### Searching films that contain germanium for a target work function

This search asks which of 12 films that contain germanium has a work function of 4.740 eV to within 0.050 eV. Candidates are calculated one by one with PBEsol, using GPAW.

The table below lists the mean nearest-neighbour distance of each candidate, taken from earlier calculations.

| candidate | crystal structure | film | mean nearest-neighbour distance (Å) |
|---|---|---|---|
| W3Si4Ge2(001) | C2/m | 9.0 Å | 2.54 |
| TaSiGe(0001) | P3_212 | 6.6 Å | 2.62 |
| CaSiGe(11-20) | R3m | 11.7 Å | 2.61 |
| Lu2Al2SiGe(100) | Imm2 | 7.9 Å | 2.59 |
| MnCoGe(11-20) | P6_3/mmc | 8.0 Å | 2.39 |
| ZrHfSiGe(100) | Pmn2_1 | 7.6 Å | 2.58 |
| NiRu2Si2Ge(110) | P4/mmm | 8.4 Å | 2.44 |
| PdGe(001) | Pnma | 12.4 Å | 2.48 |
| BeGeAsP(11-20) | R3m | 9.4 Å | 2.22 |
| Mo2Si3Ge(010) | Amm2 | 6.8 Å | 2.56 |
| TiTaSi2Ge2(110) | F222 | 8.4 Å | 2.54 |
| TiNbSi3Ge(100) | C2 | 6.3 Å | 2.56 |

For films that contain germanium, earlier results suggest that as the mean nearest-neighbour distance rises, the work function tends to fall. That helps in choosing which candidate to try.

We start with TiNbSi3Ge(100), which gives 4.353 eV. The result is below the target. Next is PdGe(001), with a smaller mean nearest-neighbour distance of 2.48 Å, which gives 4.530 eV. A straight line through the last two points reaches the target at a mean nearest-neighbour distance near 2.39 Å. The best match left is MnCoGe(11-20), with a mean nearest-neighbour distance of 2.39 Å, which gives 4.759 eV. So this is the crystal that matches the target of 4.740 eV, and the search ends.